Among 12 crystals that contain antimony, we seek one with a Debye temperature of 358.1 K, allowing a deviation of 8.0 K. Each candidate is calculated separately with r2SCAN, using the unnamed code.

The table below gives the mean atomic mass of each candidate, which was already known before the search began.

```
candidate              mean atomic mass (u)
Ga4GeSb2Se (I-42m)                       84
Al6SbAs4P (Cm)                           51
Ga2InSbAs2 (P3m1)                        88
BiSb7 (R3m)                             133
Na2LiLu3Rh3Sb3 (Imm2)                   104
Mo2SbP (P-6m2)                           86
ZnGeSb2 (I-42d)                          95
Ga6Sb2AsP3 (C2)                          69
VFeSb (half-Heusler)                     76
Al4SbAsP2 (Cm)                           46
AlGaSbP (P222_1)                         62
KGeSb (P6_3mc)                           78
```

Earlier results for crystals that contain antimony show that those with a higher mean atomic mass mostly have a lower Debye temperature, and this guided the choice of candidates.

The first candidate is KGeSb, which gives 223.8 K.

That result is too low, so the next candidate is a crystal with a lower mean atomic mass: Al4SbAsP2, whose mean atomic mass is 46 u. It gives 424.4 K.

A straight line through the last two results puts the target at a mean atomic mass of about 57 u. Of the candidates left, AlGaSbP comes closest, with 62 u, and gives 357.4 K.

That result matches the target of 358.1 K, so this crystal is the one that was sought.